# Tuning the median optical transition energy of Al4C3 (R-3m) through the share of Al replaced by Ga

At which share of Al replaced by Ga does the median optical transition energy of Al4C3 (R-3m) come to 5.318 eV, within 0.080 eV? This is determined here by calculations with r2SCAN, carried out in VASP 6.6.1. Runs can be performed at 0, 25, 62.5 and 87.5 %, and at no settings in between.

Starting from 25 %, the first result is 6.099 eV. The value is above the target. Since one run alone does not indicate the direction, a second calculation follows at 62.5 %, yielding 5.542 eV.

A straight line through the last two runs reaches the target at about 78 %. The nearest available setting is 87.5 %, which gives 5.154 eV. Both neighbouring settings, 62.5 % and 87.5 %, miss the tolerance, although the target of 5.318 eV lies between their results. The search therefore reports 87.5 % as the closest, with 5.154 eV. Interpolating linearly between the two results gives an estimate of about 77 %.